The aim is to find, among 15 crystals of three elements, a crystal with an elastic constant C13 of 60 GPa, to within 6 GPa. Each candidate is calculated in turn with MACE-MPA-0 in MACE 0.3.16. The table below lists the volume per atom of every candidate, taken from earlier calculations.

```
candidate  structure  volume per atom (Å³)
NbV2O6         P-3m1                 9.956
BaPbP          P-6m2                31.973
HgAs2O6        P-31m                12.114
NiIrSi4         R-3m                14.554
ZnBeS2         P-4m2                17.204
Nb2BO           R-3m                11.786
Ge4Te3Se         R3m                27.331
Si4GeC5         P3m1                10.911
MgGeSe3          R-3                23.311
MgTiO3           R3c                10.596
EuPdSb      P6_3/mmc                25.453
Pd4SiGe        P-6m2                14.870
Al2RuB6         R-3m                 8.430
Ge3Sn3N8        R-3m                11.824
TiPdSi         P-62m                14.852
```

Earlier results for crystals of three elements show that those with a larger volume per atom mostly have a lower elastic constant C13. I use this to guide the choice.

Starting with HgAs2O6, I obtain 70 GPa. Above the target, so the next candidate should have a larger volume per atom. NiIrSi4, at 14.554 Å³, gives 148 GPa. The run for NiIrSi4 goes against the tendency. Other factors besides the volume per atom matter. Being too high, the value called for a crystal with a larger volume per atom. EuPdSb, at 25.453 Å³, was chosen and gave 46 GPa. A straight line through the last two results puts the target at a volume per atom of about 23.957 Å³. Of those left, MgGeSe3 comes nearest (23.311 Å³), and it gives 34 GPa. Against the rule of thumb, MgGeSe3 moved the value away from the target. The volume per atom does not decide everything. Since the value falls short, I move to a smaller volume per atom and choose Pd4SiGe (14.870 Å³). The result is 121 GPa. The result is above the target. Next is ZnBeS2, whose volume per atom is larger at 17.204 Å³. It gives 63 GPa. This crystal meets the target, which ends the search after six runs.